This search looks for a substitution energy of 3.57 eV, within 0.10 eV, among 11 lanthanum-doped crystals. Each candidate is calculated in turn with MACE-MPA-0+D3(BJ) in MACE 0.3.16.

The following table lists the distance to the site's neighbours of every candidate from earlier calculations.

```
candidate   crystal structure                      defect  mean distance to neighbours (Å)
Ce2ZrS6                 P-3m1  La-doped, cell of 36 atoms                            2.909
Sr3Ti2O7               I4/mmm  La-doped, cell of 24 atoms                            2.736
MgZn2O3                  P3m1  La-doped, cell of 36 atoms                            2.314
ZrHfSnS6                 P3m1  La-doped, cell of 36 atoms                            2.755
WS2                  P6_3/mmc  La-doped, cell of 24 atoms                            2.691
Ba3Sc2S6               I4/mmm  La-doped, cell of 33 atoms                            3.416
ScAgP2S6                P-31c  La-doped, cell of 40 atoms                            2.854
ZrHfO4                  P-4m2  La-doped, cell of 24 atoms                            2.400
HfSe2               CdI2 type  La-doped, cell of 27 atoms                            2.916
BaSrZrHfO6             P4/mmm  La-doped, cell of 40 atoms                            2.281
ThSiO4               I4_1/amd  La-doped, cell of 48 atoms                            2.481
```

Among lanthanum-doped crystals, those with a larger distance to the site's neighbours mostly have a lower substitution energy, according to earlier results. The search uses this trend.

The search begins with La-doped ThSiO4. Its substitution energy is 2.61 eV.

This falls short of the target. The next candidate has a smaller distance to the site's neighbours. We choose La-doped BaSrZrHfO6, with 2.281 Å, which yields 3.62 eV.

This crystal is therefore the one sought, and the search ends.